### Target mean nearest-neighbour distance of IrO2 (rutile): scan over pressure

The task was to find the pressure at which the mean nearest-neighbour distance of IrO2 (rutile) reached 1.956 Å, within 0.001 Å. This was answered with calculations using PBEsol in VASP 6.6.1. The available settings were 0, 2, 4 and 8 GPa, and no runs were made at other values.

At 0 GPa, the first calculation gave 1.959 Å. The value at that point was too high. Since pressure usually brings the atoms closer together, the next run used 2 GPa, which gave 1.954 Å. Both 0 GPa and 2 GPa were run, and their results bracketed 1.956 Å without either falling inside the tolerance. The nearer one was 2 GPa, which gave 1.954 Å. Joining the two results by a straight line suggested that the target would be met at about 1.2 GPa.